One at a time, 12 crystals of space group Pna2_1 are calculated with PBEsol in the unnamed plane-wave code until one has a minimum direct gap of 5.7 eV, within 0.2 eV.

The formation energy of every candidate is already known from earlier calculations. The values are these.

| candidate | formation energy (eV/atom) |
|---|---|
| SiO2 | −2.8542 |
| CdGeN2 | −0.0732 |
| CdSiN2 | −0.6686 |
| ZnP2 | −0.2467 |
| GaCuO2 | −1.2063 |
| LiInS2 | −0.9571 |
| Sc2O3 | −3.5511 |
| MgSiN2 | −1.2771 |
| ZnSiN2 | −0.8996 |
| InAlN2 | −0.7233 |
| ScAlN2 | −1.5856 |
| InAgS2 | −0.4382 |

For crystals of space group Pna2_1, earlier results link a higher formation energy with a smaller minimum direct gap in most cases. That trend steers the choice of candidate.

For CdSiN2, the first candidate, the minimum direct gap is 2.2 eV. Too low. The next candidate should have a lower formation energy, so SiO2 (−2.8542 eV/atom) is tried. It gives 5.7 eV. This is the crystal that was looked for, so the search ends here.